**Finding a crystal with a wanted maximum zone-centre phonon frequency without LO shift among crystals that contain gallium**

I searched 11 crystals that contain gallium for a maximum zone-centre phonon frequency without LO shift of 183.9 cm⁻¹, allowing 20.0 cm⁻¹. The calculations were made with SevenNet-l3i5 in SevenNet 0.13.0, one candidate after another. The known values of mean atomic mass for the candidates are these:

```
candidate,mean atomic mass (u)
Ga4AgPt (P4/mmm),96.97
ScGaCuO4 (R3m),34.60
AlGa6Sb7 (R3),92.69
GaInN2 (P-4m2),53.14
LaAlGa2S6 (P4/mmm),49.77
Ga5AsP4 (Cm),54.74
Al3GaS6 (R-3),34.30
Zn6Al3GaO12 (Cm),33.41
GaIn2As2P (Cm),80.03
YAlGa2N4 (R3m),38.92
Ga6FeMo (C2/m),71.27
```

To choose the next candidate, I relied on earlier results for crystals that contain gallium: those with a higher mean atomic mass mostly show a lower maximum zone-centre phonon frequency without LO shift.

The search began with Ga5AsP4, which gave 329.6 cm⁻¹. The result being too high, the next candidate was Ga6FeMo, which has a higher mean atomic mass (71.27 u). It gave 175.6 cm⁻¹. This crystal is therefore the one sought, found after two runs.